# A target minimum direct gap among crystals of space group Cmcm

The candidates are 13 crystals of space group Cmcm. The goal is a minimum direct gap of 2.55 eV, within 0.09 eV. Each candidate is calculated separately with PBEsol in the unnamed plane-wave code.

The following table lists the formation energy of each candidate. These values come from earlier calculations.

<table>
<tr><th>candidate</th><th>formation energy (eV/atom)</th></tr>
<tr><td>BaBiIO2</td><td>-1.949</td></tr>
<tr><td>K2PbO3</td><td>-1.253</td></tr>
<tr><td>BaPIO2</td><td>-1.940</td></tr>
<tr><td>BaZnSO</td><td>-1.870</td></tr>
<tr><td>ZrAl2O5</td><td>-3.157</td></tr>
<tr><td>BaInIO2</td><td>-1.903</td></tr>
<tr><td>SrO2</td><td>-1.950</td></tr>
<tr><td>CsAg2I3</td><td>-0.829</td></tr>
<tr><td>ThRbCuS3</td><td>-1.507</td></tr>
<tr><td>Na2CrO4</td><td>-1.969</td></tr>
<tr><td>Cs2PbS3</td><td>-0.752</td></tr>
<tr><td>RbY2CuS4</td><td>-1.726</td></tr>
<tr><td>BaMgSO</td><td>-2.268</td></tr>
</table>

For crystals of space group Cmcm, earlier results show a trend. Where the formation energy is higher, the minimum direct gap is mostly smaller. The choice of candidates follows this trend.

The first candidate is CsAg2I3. Its minimum direct gap comes out as 2.22 eV.

The value falls short of the target. A crystal with a lower formation energy is chosen next: K2PbO3, at -1.253 eV/atom. It gives 1.16 eV.

The rule of thumb fails for K2PbO3, whose result moved away from the target. This shows that the formation energy does not explain everything. The search proceeds. Since the value is too low, the next crystal needs a lower formation energy. SrO2 has a formation energy of -1.950 eV/atom. Its calculated value is 2.95 eV.

Fitting a straight line to the last two results gives a formation energy of about -1.794 eV/atom. Of the candidates left, RbY2CuS4 is closest, with -1.726 eV/atom. It yields 1.04 eV.

A linear estimate from the last two results points to a formation energy of about -1.903 eV/atom. The closest remaining candidate is BaInIO2, with -1.903 eV/atom. Its result is 2.51 eV.

This crystal meets the tolerance. The search among candidates is complete.